Target: a bulk modulus of 41.30 GPa, within 0.60 GPa. The candidates are 8 crystals of space group P3m1 that contain selenium. Their bulk modulus is calculated one by one with WC in SIESTA 5.4.2. For each candidate, the mean nearest-neighbour distance is known from previous calculations. The table collects these values.

| candidate | mean nearest-neighbour distance (Å) |
|---|---|
| Zn3CdSeS3 | 2.3819 |
| ZnHgTeSe | 2.5653 |
| MgHgSe2 | 2.6244 |
| Hg2SeS | 2.5976 |
| Mg2HgTe2Se | 2.7258 |
| CdHgSeS | 2.5735 |
| Zn2TeSe | 2.4907 |
| Zn2HgTe2Se | 2.6250 |

Earlier results for crystals of space group P3m1 that contain selenium show a trend. Those with a larger mean nearest-neighbour distance mostly have a lower bulk modulus. This guides the choice. The rule applies only to crystals of space group P3m1 that contain selenium.

First candidate: CdHgSeS. The calculation gives 58.63 GPa. That is too high. The next candidate has a larger mean nearest-neighbour distance. It is Mg2HgTe2Se, with a mean nearest-neighbour distance of 2.7258 Å. It gives 41.45 GPa. That is the crystal looked for. No further candidates are needed.